The question here is which of 12 crystals that contain strontium has a maximum zone-centre phonon frequency without LO shift of 688.6 cm⁻¹, within 20.0 cm⁻¹. The maximum zone-centre phonon frequency without LO shift is calculated for one candidate at a time with PBEsol in VASP 6.6.1. The following table gives the known mean atomic mass of every candidate.

```
candidate          structure  mean atomic mass (u)
SrClF                 P4/nmm                    47
CsSrBr3     cubic perovskite                    92
BaSrF4                  R-3m                    50
Sr2HfTiO6               Amm2                    50
SrZnAsF               P4/nmm                    62
SrHfSb2Se2              P4mm                   111
SrC2                     P-1                    37
SrCaNb2O6             P4/mmm                    41
SrGa2Ir3              P6/mmm                   134
SrNiAgAs2              I-4m2                    81
CsSr2AsI2              P-6m2                   106
SrLiO2                P4/mmm                    32
```

As earlier results for crystals that contain strontium show, those with a higher mean atomic mass tend to have a lower maximum zone-centre phonon frequency without LO shift, which serves as a guide in choosing candidates.

1. For SrC2, the first candidate, the maximum zone-centre phonon frequency without LO shift comes out as 1859.2 cm⁻¹.
2. To bring the value down, the next candidate is SrHfSb2Se2, whose mean atomic mass is higher at 111 u. The result is 175.4 cm⁻¹.
3. The last two results, joined by a straight line, point to a mean atomic mass of about 88 u. With 92 u, CsSrBr3 comes closest of the remaining candidates. Its result is 176.2 cm⁻¹.
4. With the value too low, SrZnAsF follows, having a lower mean atomic mass of 62 u. It gives 293.3 cm⁻¹.
5. Since the value is too low, a crystal with a lower mean atomic mass is chosen next. This is SrCaNb2O6, with 41 u, and it gives 686.1 cm⁻¹.

This crystal is therefore the one that was sought.